**Looking among crystals that contain tellurium for a set volume per atom**

A volume per atom of 19.382 Å³, to within 0.400 Å³, is wanted from among 11 crystals that contain tellurium. The volume per atom is worked out in GPAW with PBE+D3(BJ), one crystal at a time.

Each candidate's mean atomic mass is known beforehand. The values are as follows.

```
candidate         mean atomic mass (u)
SbAsTeSe2 (R3m)                   96.4
TiReTeS3 (P3m1)                   76.3
W4Te7Se (Pm)                     142.3
MoTeSe (R3m)                     100.8
Bi7AsTe4 (P3m1)                  170.7
NbPtTe4 (P2/m)                   133.1
Os2TeSe3 (P3m1)                  124.2
BaAuTeF (P4/nmm)                 120.2
Mn4Te3Se (P4mm)                   85.2
ScSb3Te4Se2 (Pm)                 107.9
NiTeSe (P3m1)                     88.4
```

Earlier results for crystals that contain tellurium show that those with a higher mean atomic mass mostly have a larger volume per atom. This guides the choice here, though the rule is drawn from crystals that contain tellurium only. The first candidate is W4Te7Se, with a volume per atom of 23.985 Å³. That is too high, so next comes a crystal with a lower mean atomic mass: ScSb3Te4Se2, at 107.9 u. It gives 28.990 Å³. ScSb3Te4Se2 does not follow the guide: its result is further off. Mean atomic mass alone does not decide the matter, and the search continues. Since the value is too high, TiReTeS3 is chosen for its lower mean atomic mass of 76.3 u. Its result is 19.569 Å³. That result meets the target of 19.382 Å³, and the search stops after three runs.